Selecting a crystal by transverse speed of sound among crystals that contain samarium

Task: among 10 crystals that contain samarium, find one with a transverse speed of sound of 2.08 km/s (tolerance 0.05 km/s). Method: MACE-MPA-0, in MACE 0.3.16, one candidate per run.

Earlier calculations give the following values of volume per atom for the candidates.

| candidate | structure | volume per atom (Å³) |
|---|---|---|
| SmYCuO4 | I4mm | 13.06 |
| SmCuBiO4 | I4mm | 13.98 |
| SmTiSO2 | P4/mmm | 14.84 |
| PaBa2SmO6 | Fm-3m | 18.07 |
| LaSm | R-3m | 35.45 |
| SmGa2FeNi | I-4m2 | 17.35 |
| SmY | NiAs type | 33.02 |
| SmFeNiSn2 | I-4m2 | 20.57 |
| SmGd | NiAs type | 33.15 |
| LaSmCuO4 | I4mm | 13.99 |

In earlier results for crystals that contain samarium, the transverse speed of sound is mostly lower where the volume per atom is larger. This is used to select among the candidates.

Starting with SmTiSO2, the transverse speed of sound comes out as 2.97 km/s.

Since the last result is too high, the next candidate has a larger volume per atom: SmY, at 33.02 Å³, giving 2.05 km/s.

The result matches the target 2.08 km/s, so this is the crystal looked for. The search stops after two runs.